This section looks for the pressure at which the minimum direct gap of H2SeC4N (P2_1/c) is 2.58 eV, within 0.01 eV. All runs use rVV10 in the unnamed plane-wave code. The accessible settings are limited to 0, 0.5, 1 and 1.5 GPa, and no intermediate values can be run.

Starting at 0 GPa, the result is 2.62 eV. With the first run at the end of the available range and its result too high, all remaining candidates lie on one side. 0.5 GPa is tried next and gives 2.58 eV. The search is complete, since this value is within the tolerance.